So here's the problem: of 10 aluminium vacancies, which one has a defect formation energy of 2.011 eV, to within 0.400 eV? We'll compute the defect formation energy one candidate at a time, with PET-OMat-S in UPET 0.3.1.

Each candidate's outward shift of the neighbours is already known from earlier calculations, and the table shows them.

| candidate | crystal structure | defect | mean outward shift of neighbours (Å) |
|---|---|---|---|
| BaAl9Fe2 | P6/mmm | Al vacancy (10-fold site), cell of 23 atoms | 0.0 |
| Al2InN3 | P3m1 | Al vacancy (site 3 of 4), cell of 35 atoms | 0.4 |
| Al3PN2 | P3m1 | Al vacancy (site 3 of 6), cell of 35 atoms | 0.4 |
| Li2AlGaO4 | C2/m | Al vacancy, cell of 31 atoms | 0.2 |
| AlGa2SbAs2 | Imm2 | Al vacancy, cell of 29 atoms | −0.3 |
| InAlN2 | P3m1 | Al vacancy (site 1 of 3), cell of 35 atoms | 0.4 |
| AlInAs2 | P-4m2 | Al vacancy, cell of 31 atoms | −0.3 |
| TaNb3Al4O16 | Immm | Al vacancy (site 1 of 2), cell of 23 atoms | 0.2 |
| Ta3Al5 | Pmmm | Al vacancy (site 3 of 4), cell of 31 atoms | 0.0 |
| TiAl6W | C2/m | Al vacancy (next to 8 Al, 2 Ti and 2 W), cell of 23 atoms | 0.0 |

So for aluminium vacancies, the earlier results suggest a rule: when the outward shift of the neighbours is larger, the defect formation energy is mostly higher too. We use that to pick candidates.

Let's begin with the Al vacancy in Li2AlGaO4. Its defect formation energy is 11.254 eV.

We're over the target, so the next candidate should have a smaller outward shift of the neighbours. The Al vacancy in AlGa2SbAs2 has −0.3 Å, and it comes out at 2.274 eV.

That is within the tolerance, so this crystal is the one we were looking for, found after two runs.